Using PBEsol in VASP, the minimum direct gap is calculated for candidates from 9 crystals of two elements in turn until one lies within 0.100 eV of 1.543 eV. The crystal structures were relaxed with LDA before these calculations. Known values of mean atomic mass for all candidates are listed here.

```
candidate,structure,mean atomic mass (u)
Ba3Sn2,P4_32_12,130
SiGe3,R3m,61
Si3Ge,C2/m,39
Ta2O5,I4/mmm,63
Ta2O5,Pmmn,63
GeO2,rutile,35
ZrO2,I4_1/amd,41
GaN,zinc blende,42
SiO2,P4_12_12,20
```

The candidates are crystals of two elements. For such crystals of two elements, earlier results link a higher mean atomic mass with a smaller minimum direct gap in most cases. The choice relies on this link.

The first calculation, for Ba3Sn2, yields a minimum direct gap of 0.598 eV. The result is too low, so the next candidate has a lower mean atomic mass: Ta2O5 (I4/mmm), at 63 u. It gives 1.609 eV. At 1.609 eV, Ta2O5 (I4/mmm) reaches the target. In total, two runs were needed.